# Selecting a crystal by elastic constant C44 from a set of crystals with the Heusler structure that contain copper

Using SevenNet-l3i5 calculations in SevenNet 0.13.0, one crystal at a time, we look among 11 crystals with the Heusler structure that contain copper for an elastic constant C44 of 33 GPa, within 3 GPa.

We start from what earlier calculations have already established, namely the mean nearest-neighbour distance of each candidate, given in the table that follows.

| candidate | mean nearest-neighbour distance (Å) |
|---|---|
| AlNiCu2 | 2.50 |
| LuYCu2 | 2.97 |
| NiCu2Pb | 2.69 |
| CoCu2Ru | 2.54 |
| Ni2CuSn | 2.59 |
| YInCu2 | 2.88 |
| CuAg2Sn | 2.87 |
| Cu2AuSn | 2.76 |
| Cu2PdSn | 2.70 |
| Cu2AgSn | 2.76 |
| CuPd2Ge | 2.65 |

Earlier results for crystals with the Heusler structure that contain copper show that mean nearest-neighbour distance and elastic constant C44 mostly move in opposite directions, so that a larger mean nearest-neighbour distance tends to go with a smaller value of elastic constant C44. We use this to guide the choice among the candidates. The search opens with Cu2AuSn, whose elastic constant C44 is 17 GPa. This is too low, so we turn to a crystal with a smaller mean nearest-neighbour distance: NiCu2Pb, whose mean nearest-neighbour distance is 2.69 Å. It gives 26 GPa. The straight line through the two latest results meets the target at a mean nearest-neighbour distance of about 2.64 Å. Among the remaining crystals CuPd2Ge, with 2.65 Å, is closest, and its result is 47 GPa. We now check whether any candidate remains worth computing. The results collected so far, interpreted through the rule that guided the search, indicate that the wanted crystal has a mean nearest-neighbour distance between 2.65 Å and 2.69 Å. Among the untried candidates there is none with a mean nearest-neighbour distance in that range, so the search for 33 GPa ends here after three runs. The closest value we reached was 26 GPa, belonging to NiCu2Pb.